**Searching films with (11-20) faces for a specified ionisation energy**

The aim is to identify, among 9 films with (11-20) faces, a crystal whose ionisation energy is 7.652 eV within 0.100 eV. Candidates are calculated sequentially with r2SCAN+D4, using the unnamed code. Before these calculations, all structures were relaxed with PBEsol. Earlier calculations give the following values of band gap for the candidates.

| candidate | crystal structure | film | band gap (eV) |
|---|---|---|---|
| In2AsP(11-20) | R3m | 6.3 Å | 0.74 |
| Na3I2Br(11-20) | P-6m2 | 4.3 Å | 4.77 |
| Al2O3(11-20) | R-3 | 9.6 Å | 4.41 |
| Al2GaAs3(11-20) | P3m1 | 6.0 Å | 0.49 |
| GaInSb2(11-20) | R3m | 11.2 Å | 0.73 |
| InF3(11-20) | R-3c | 8.1 Å | 3.88 |
| ZnHgSeS(11-20) | P3m1 | 4.0 Å | 2.34 |
| GaIn3N4(11-20) | R3m | 8.6 Å | 0.69 |
| Zn2Hg3Te4Se(11-20) | R3m | 4.4 Å | 1.97 |

Earlier results show that for films with (11-20) faces the ionisation energy is mostly higher when the band gap is larger. The choice of candidates follows this trend. The search begins with Al2GaAs3(11-20), which gives 5.479 eV. With the value too low, the next choice is Zn2Hg3Te4Se(11-20), whose band gap of 1.97 eV is larger. The calculation gives 5.410 eV. The result for Zn2Hg3Te4Se(11-20) moved away from the target, contrary to the rule of thumb, so the band gap alone does not determine the outcome. The search continues. Since the value falls short of the target, the search moves to a larger band gap and takes Al2O3(11-20) (4.41 eV). Its result is 7.639 eV. With this result the target of 7.652 eV is met within the tolerance, and the search among the crystals ends here.